The question is which of 11 crystals of space group Pm that contain phosphorus has a band gap of 1.153 eV, within 0.060 eV. We calculate the band gap one candidate at a time with LDA in GPAW.

Earlier calculations give the following volume per atom for each candidate.

| candidate | volume per atom (Å³) |
|---|---|
| Ga2Sb2As3P | 25.0 |
| Al3InAs3P | 22.8 |
| AlGa3As2P2 | 21.2 |
| Al3GaAs2P2 | 21.2 |
| Al4SbAs2P | 23.1 |
| In4SbAs2P | 27.9 |
| ZrHfP2I2 | 25.3 |
| GaIn3SbAs2P | 26.6 |
| Al3GaAs3P | 21.8 |
| Al3SbAs3P | 22.7 |
| Al3InP4 | 21.1 |

For crystals of space group Pm that contain phosphorus, earlier results point to a trend: as the volume per atom goes up, the band gap mostly goes down. So a larger volume per atom suggests a smaller band gap, and we pick accordingly.

For the first candidate, Al3InP4, the band gap is 1.423 eV. Since the value is too high, we try Al3GaAs3P, which has a larger volume per atom of 21.8 Å³. Result: 1.140 eV. This crystal fits the requirement, which wraps up the search after two runs.